Among 12 crystals that contain cadmium, one is sought with an effective hole mass of 1.675 mₑ, within 0.040 mₑ. Since each effective hole mass must be calculated with mBJ in VASP 6.6.1, the candidates are taken one by one. Before the present calculations, all structures were relaxed with PBE. Values of the minimum direct gap from earlier calculations are available for all candidates and are listed below.

```
candidate    structure  minimum direct gap (eV)
Cd5SeS4            R3m                    2.065
Be2Cd3S5           R3m                    2.831
Cd2SO4            P2/c                    3.376
ZnCd3Se4         P-43m                    2.001
CdSn2S3          P-3m1                    0.800
RbCd2AsSe        I-4m2                    0.497
Zn3Cd4Te7         Imm2                    1.794
HfTiCd2O6           R3                    3.649
Zn5Cd2O7           R3m                    1.633
Mg3Zn4CdTe8         Pm                    2.311
Mg3Zn4CdS8          Pm                    3.728
Cd5Te3Se2        I-4m2                    1.556
```

Since earlier results for crystals that contain cadmium show that a larger minimum direct gap mostly comes with a larger effective hole mass, the candidates are chosen with this in mind.

The calculation for Zn3Cd4Te7, the first candidate, yields 0.368 mₑ.

Since the value lies below the target, HfTiCd2O6 follows, with its larger minimum direct gap of 3.649 eV. It yields 1.661 mₑ.

With this value the target of 1.675 mₑ is met within the tolerance, and this crystal is taken as the one sought.